A target minimum direct gap among crystals of two elements

Here the question is which of 13 crystals of two elements has a minimum direct gap of 1.4 eV, within 0.3 eV. To answer it, I calculate the minimum direct gap with HSEsol in VASP, one crystal at a time. The crystal structures used here had already been relaxed with PBEsol. The table below gives the mean atomic mass of each candidate, which is known in advance.

```
candidate	mean atomic mass (u)
GeO2 (Fd-3m)	34.88
SiO2 (I-42d)	20.03
CdF2 (fluorite)	50.14
Sr2Si (Pnma)	67.78
Sc2O3 (R-3)	27.58
TiGe (zinc blende)	60.25
LiCl (rock salt)	21.20
SiGe15 (Pm)	69.85
CdTe (P6_3mc)	120.00
InBr (Cmcm)	97.36
HfC (zinc blende)	95.25
GeO2 (P4_12_12)	34.88
SnO2 (P6_222)	50.24
```

Within crystals of two elements, the earlier data show that a higher mean atomic mass usually means a smaller minimum direct gap. This guides which crystal I look at next.

I begin the search with CdF2 and obtain a minimum direct gap of 5.6 eV. Since the value is too high, I choose a crystal with a higher mean atomic mass, namely InBr at 97.36 u. Its result is 1.4 eV. This is the crystal I was looking for, so the search ends here.